In this exercise I search 9 crystals that contain silicon for a band gap of 2.8 eV, within 0.1 eV, calculating one candidate at a time with HSE06@PBE in GPAW 26.7.0. I took crystal structures that had already been relaxed with PBEsol. I list the known mean atomic mass for each candidate here.

| candidate | structure | mean atomic mass (u) |
|---|---|---|
| MgSiO3 | R-3c | 20 |
| HfSi2O6 | C2 | 37 |
| Si3SnO8 | Cmmm | 28 |
| Si6GeSnO16 | C2 | 26 |
| SiPb6O8 | P6_3mc | 93 |
| HfSi2N4 | Pm | 42 |
| SiGeSn2O8 | Pmmm | 39 |
| Si3Ge | Imm2 | 39 |
| SiSe2 | Cc | 62 |

I choose the candidates using a trend from earlier results: among crystals that contain silicon, the band gap is mostly smaller where the mean atomic mass is higher. I begin the search with Si6GeSnO16 and obtain 5.9 eV. The result is above the target. I therefore choose SiSe2, with a higher mean atomic mass of 62 u, and get 2.8 eV. So this crystal is the one I wanted, and I stop here.